Which share of Sb replaced by P gives AlSb (zinc blende) an effective hole mass of 0.17 mₑ, within 0.01 mₑ? Runs with PBEsol in VASP 6.6.1 settle this. The runs are restricted to 0, 25, 50, 75 and 100 %, and no other settings are available.

At 75 % the result is 0.28 mₑ. The result is too high. To find the direction a second run is needed: at 25 % it gives 0.20 mₑ. A straight line through the two latest results meets the target near 6 %, so the next run is at 0 %: 0.17 mₑ. That lies within the tolerance, and the search is complete after three runs.